# Screening of crystals of space group P2/m for a chosen mean nearest-neighbour distance

This search looks through 17 crystals of space group P2/m for a mean nearest-neighbour distance of 2.609 Å, within 0.020 Å. I ran PBE+D3(BJ) calculations in the unnamed plane-wave code for one candidate after another.

For every candidate, the mean atomic mass was known beforehand. It is listed below.

\begin{tabular}{lr}
\hline
candidate & mean atomic mass (u) \\
\hline
TaPtS4 & 84.05 \\
TaPBr8 & 85.12 \\
TaGaTe4 & 126.85 \\
ScSbTe3 & 109.90 \\
PdPtTe2Se2 & 119.11 \\
VSnS4 & 49.65 \\
TiPtS4 & 61.86 \\
TaSeS & 97.33 \\
Bi4Se3S3 & 116.90 \\
TiVTe4 & 101.53 \\
CaMgCl4 & 34.36 \\
PdPtTe4 & 135.32 \\
GeSeS & 61.22 \\
In4Se3S3 & 79.24 \\
PdPtSe4 & 102.90 \\
CaCdCl4 & 49.05 \\
LaYGeI2 & 110.85 \\
\hline
\end{tabular}

Among crystals of space group P2/m, earlier results indicate that a higher mean atomic mass usually comes with a larger mean nearest-neighbour distance. This tells me which candidate to try.

Starting candidate: PdPtTe4, result 2.700 Å. The result is above the target. Next came PdPtTe2Se2, with a lower mean atomic mass of 119.11 u, which gave 2.596 Å. This crystal is the one I was looking for.